I looked for one of 11 crystals that contain oxygen with a band gap of 6.83 eV within 0.10 eV, calculating the candidates one by one with r2SCAN0 in VASP 6.6.1. Bear in mind that the structures were relaxed with a different method, LDA, before these runs.

The mean atomic mass of every candidate is already known and is listed below.

| candidate | structure | mean atomic mass (u) |
|---|---|---|
| TaVO5 | Pm | 45 |
| LiLa4AuO8 | Cmmm | 63 |
| ZrTiPb2O6 | P4mm | 65 |
| Li2TaVO6 | C2/m | 34 |
| Mg2TiGeO6 | R3 | 27 |
| SiO2 | I-42d | 20 |
| LiLa4AgO8 | Cmmm | 57 |
| Mg2Sc2AlGaO8 | Pm | 26 |
| SrCaTi2O6 | Fm-3m | 32 |
| Li2TaNbO6 | C2/m | 38 |
| LiLaTi4Pb2O12 | I4/mmm | 47 |

For crystals that contain oxygen, previous results suggest that where the mean atomic mass is higher, the band gap is mostly smaller. I let that guide the search.

1. The first candidate was LiLa4AgO8, with a band gap of 3.58 eV.
2. Being below the target, this pointed towards a lower mean atomic mass, so I took Mg2TiGeO6 next, with a mean atomic mass of 27 u, and got 6.28 eV.
3. Fitting a straight line to the last two results gives a mean atomic mass of 21 u or so for the target. Among the rest, SiO2 is closest at 20 u, and its value came to 8.90 eV.
4. Drawing a straight line through the two latest results gives about 26 u for the mean atomic mass. Mg2Sc2AlGaO8, at 26 u, is the nearest of the remaining crystals, and its result was 6.79 eV.

So this is the crystal in question, and the search ended after four runs.